# Finding the biaxial strain in its plane at which Pt3Te2Se2S2 (single layer) reaches a target mean nearest-neighbour distance

Which biaxial strain in its plane gives Pt3Te2Se2S2 (single layer) a mean nearest-neighbour distance of 2.4837 Å? We accept results within 0.0010 Å. The calculations use CP2K 2026.2 with PBEsol. The choice is limited to -1, 0, +1 and +2 %. A run at a setting in between is not possible.

We start at 0 %. The result is 2.4749 Å. The last run gives a value that is too low. The next setting follows from the fact that stretching a crystal usually moves its atoms apart. It is +2 %, and it gives 2.4922 Å.

A linear estimate puts the target at about +1.0 %. We choose the nearest setting, +1 %. The run gives 2.4832 Å. That is within the tolerance, so the search stops here.

The runs are summed up in the table that follows. They appear in the order in which they were made.

```
strain (%),mean nearest-neighbour distance (Å)
0,2.4749
2,2.4922
1,2.4832
```